The following question is considered: at which strain along [100] under uniaxial stress is a density of 7.969 g/cm³ obtained for Sr3Ir2O7 (Ccce), within 0.005 g/cm³? It is answered by calculations with r2SCAN in the unnamed code. The settings open to calculation are restricted to -2, -1, 0, +1 and +2 %.

A first calculation is made at 0 %, giving 7.947 g/cm³. Because the current result is too low and stretching a crystal usually lowers its density, the search proceeds to -2 %. The value found there is 7.993 g/cm³. A linear estimate from the last two runs places the target at about -1.0 %. The run is therefore made at -1 %, the nearest available setting, and yields 7.970 g/cm³. With this result the target of 7.969 g/cm³ is reached within the tolerance, and the search is ended.

A summary of every run described so far is provided below, with the runs listed in the order in which they were made.

| strain (%) | density (g/cm³) |
|---|---|
| 0 | 7.947 |
| -2 | 7.993 |
| -1 | 7.970 |